Calculations with HSE06 in VASP were used to find, among 9 crystals of four elements, one whose minimum direct gap is 4.149 eV, within 0.100 eV. One candidate was calculated at a time. The calculations were done on structures that had previously been relaxed with r2SCAN.

Below, each candidate is given with its mean atomic mass, which was known in advance.

| candidate | mean atomic mass (u) |
|---|---|
| KAs4ClO6 (P6/mmm) | 39.2 |
| TiSnPb2O6 (Pmm2) | 67.7 |
| TiPt2SnS8 (C2/m) | 67.8 |
| CaTiPb2O6 (P4mm) | 59.8 |
| CdHgSeS (P3m1) | 106.0 |
| ScTaSn2O6 (Fm-3m) | 55.9 |
| KScHf2O6 (Pmm2) | 53.7 |
| NaAsCO (R3m) | 31.5 |
| ScAlIn2O6 (P-6m2) | 39.8 |

For crystals of four elements, a higher mean atomic mass has been found in earlier results to go mostly with a smaller minimum direct gap. The choice was guided by this.

1. First, CdHgSeS was calculated, with a result of 0.761 eV.
2. Too low a result was obtained, and the next candidate, ScTaSn2O6, was picked for its lower mean atomic mass of 55.9 u. Its result is 2.773 eV.
3. To bring the result up, KAs4ClO6 was taken next, as its mean atomic mass of 39.2 u is lower. It gave 4.774 eV.
4. A straight line through the last two results puts the target at a mean atomic mass of about 44.4 u. Of the candidates left, ScAlIn2O6 comes nearest (39.8 u), and it gave 4.140 eV.

This agrees with the target of 4.149 eV within the tolerance, and the search was concluded with this crystal. In total, four runs were made.